This search looks for the biaxial strain in the (001) plane at which the band gap of Cs2IBrO6 (Cm) comes to 5.18 eV, within 0.01 eV. Each run uses PBE0@PBE in GPAW. The crystal structures were relaxed beforehand with another method, PBEsol. Only the values -3, -2, -1 and 0 % can be sampled in the calculations.

The starting point is -1 %. It gives 5.13 eV. The result is below the target. A single run cannot show the direction, so the next run is at 0 %. It gives 5.18 eV. This is within the tolerance of the target. The search ends here.